Which of 12 crystals that contain boron has an effective electron mass of 0.34 mₑ, within 0.03 mₑ? The effective electron mass is calculated for one candidate at a time with PBEsol in Quantum ESPRESSO 7.5.

The candidates and their minimum direct gaps from earlier calculations are listed in the table.

| candidate | structure | minimum direct gap (eV) |
|---|---|---|
| LiBO2 | P2_1/c | 5.5 |
| GaPbBO4 | Pnma | 3.3 |
| KBe2BCl2O3 | R32 | 5.7 |
| B3P2N | Imm2 | 0.9 |
| AlB3P2N2 | P3m1 | 0.9 |
| AlB2N3 | I-4m2 | 3.5 |
| BAsO4 | I-4 | 4.9 |
| Al2BSbP2 | P3m1 | 1.4 |
| YSc3B2N6 | Cm | 2.3 |
| GaBPN | P3m1 | 0.4 |
| Ga2BP3 | I-4m2 | 0.6 |
| ScGaB2N4 | P-42m | 2.5 |

Among crystals that contain boron, those with a larger minimum direct gap mostly have a larger effective electron mass. Earlier results show this. The search uses it.

The first calculation, for GaBPN, gives 0.24 mₑ. This is below the target. A candidate with a larger minimum direct gap is needed, and B3P2N (0.9 eV) is chosen. It gives 0.39 mₑ. A straight line through the last two results reaches the target at a minimum direct gap near 0.7 eV. The closest candidate still left is Ga2BP3 (0.6 eV), which gives 0.33 mₑ. This crystal meets the target of 0.34 mₑ. The search stops here.